Finding the share of Hg replaced by Zn that gives Cd3Hg2Te4Se (I-4m2) a target volume per atom

We look for the share of Hg replaced by Zn at which Cd3Hg2Te4Se (I-4m2) has a volume per atom of 33.62 Å³, within 0.20 Å³, and run SevenNet-0 calculations in SevenNet 0.13.0 to find it. A run is possible at 0, 25, 50, 75 and 100 %, and at no setting in between or beyond.

The search begins at 75 %, which gives 32.97 Å³. Too low, but one run leaves the direction unknown. We therefore run at 25 %, which yields 34.49 Å³.

The last two runs, joined by a straight line, point to about 54 %. The closest available setting, 50 %, gives 33.72 Å³. This lies within the tolerance, so the search stops.